We searched for the isotropic strain at which NaI (rock salt) had a volume per atom of 32.6 Å³, allowing a deviation of 0.1 Å³. All runs used PBEsol in the unnamed plane-wave code. We could only run calculations at -3, -2.5, -2, -1.5, -1, -0.5, 0, +0.5, +1, +1.5, +2 and +2.5 %, so we limited the search to these settings.

We began with a run at -1.5 %, which gave 31.4 Å³. At this point the value was too low. We knew that a stretched lattice has more volume per atom, so we chose -0.5 % as the next setting, on the side that this pointed to. It gave 32.3 Å³. A linear estimate from the last two runs put the target near -0.17 %. We used 0 %, the closest setting we could take, and obtained 32.8 Å³. The results for -0.5 % and 0 % lay on either side of the target of 32.6 Å³, but each was outside the tolerance. Because -0.5 % and 0 % were adjacent settings, the search stopped here. The nearest result came from 0 %, at 32.8 Å³. Interpolating linearly, we found that the target would be met at about -0.20 %.